The question is at which strain along [100] under uniaxial stress the uniaxial stress of La2AlInSiGe (Imm2) comes to 0.5 GPa to within 0.1 GPa. It is answered by calculations with PBEsol in VASP. Calculations can be carried out at the following settings only: -1.5, -0.75, +0.75 and +1.5 %.

At +1.5 % the first result is 1.1 GPa. The current result is too high. It is known that more stretching needs more tensile stress, so the search moves to +0.75 %, where the value is 0.6 GPa. This meets the target of 0.5 GPa within the tolerance, and the search stops here.